Finding the pressure at which NiSi2 (fluorite) reaches a chosen mean nearest-neighbour distance

The aim is a mean nearest-neighbour distance of 2.3144 Å for NiSi2 (fluorite), within 0.0020 Å, by changing the pressure. Each setting was calculated with PBEsol, using the unnamed code. One thing to be aware of is that the setting cannot be varied freely. Runs are possible at 0, 2, 4, 6 and 8 GPa and at no other values.

I started at 2 GPa, which gives 2.3240 Å. The current result is too high, and pressure usually brings the atoms closer together. Putting those two together, the next setting to try was 6 GPa. It gave 2.3066 Å.

A straight line through the last two runs reaches the target at about 4.2 GPa. The nearest setting available is 4 GPa, which gives 2.3150 Å. This result is within the tolerance, which ends the search.

Below are all the runs described above, listed in the order I made them.

| pressure (GPa) | mean nearest-neighbour distance (Å) |
|---|---|
| 2 | 2.3240 |
| 6 | 2.3066 |
| 4 | 2.3150 |